To find the strain along [0001] under uniaxial stress giving Al2B3N5 (R3m) a band gap of 3.45 eV (tolerance 0.03 eV), a series of LAK calculations was run in VASP. All calculations used geometries relaxed beforehand with PBEsol. Runs are limited to -1.5, 0, +1.5 and +3 %.

The first run, at 0 %, gives 3.61 eV.

The value lies above the target. To fix the direction, a further run at +3 % is made. It gives 3.27 eV.

A linear estimate from the last two points puts the target near +1.4 %. The run at +1.5 %, the closest available setting, gives 3.44 eV.

This is within the tolerance, and the search ends.

The following table lists all runs in chronological order.

```
strain (%)  band gap (eV)
0                    3.61
3                    3.27
1.5                  3.44
```